We seek the pressure at which the Fermi velocity of NiCu3 (Cmmm) reaches 5.52 ×10⁵ m/s within 0.01 ×10⁵ m/s, using calculations with AM05 in SIESTA. The accessible settings are limited to 0, 1.5, 3, 4.5 and 6 GPa.

A first run at 3 GPa gives 5.56 ×10⁵ m/s. The result is above the target. To find the direction, a second run is made at 0 GPa, which gives 5.48 ×10⁵ m/s. A straight line through the last two runs reaches the target at about 1.5 GPa. The nearest available setting, 1.5 GPa, gives 5.52 ×10⁵ m/s. The target is met at 1.5 GPa, with 5.52 ×10⁵ m/s, after three runs.